### A search over crystals of space group P-4m2 that contain arsenic for a chosen value of minimum direct gap

Our task is to find, among 9 crystals of space group P-4m2 that contain arsenic, a crystal whose minimum direct gap is 1.488 eV, within 0.020 eV. Each candidate is calculated in turn with G0W0@PBEsol, using VASP 6.6.1. The atomic positions and cell shapes come from an earlier relaxation with PBEsol.

Each candidate's mean atomic mass is already available. The table below collects these values.

| candidate | mean atomic mass (u) |
|---|---|
| B2SbAs | 55 |
| Al2Ga2SbAs3 | 67 |
| AlGa3As2P2 | 56 |
| GaAlAs2 | 62 |
| Ga4AsP3 | 56 |
| Ga3AlAs4 | 67 |
| In4AsP3 | 78 |
| Al2SbAs | 63 |
| Al2Ga2As3P | 56 |

To choose the next candidate, we use a trend seen in earlier results for crystals of space group P-4m2 that contain arsenic: where the mean atomic mass is higher, the minimum direct gap is mostly smaller.

The first candidate is GaAlAs2, and its minimum direct gap comes out as 1.752 eV. This is too high, so we turn to a crystal with a higher mean atomic mass: Ga3AlAs4, whose mean atomic mass is 67 u. It gives 1.500 eV. This is the crystal we were looking for, and the search ends here after two runs.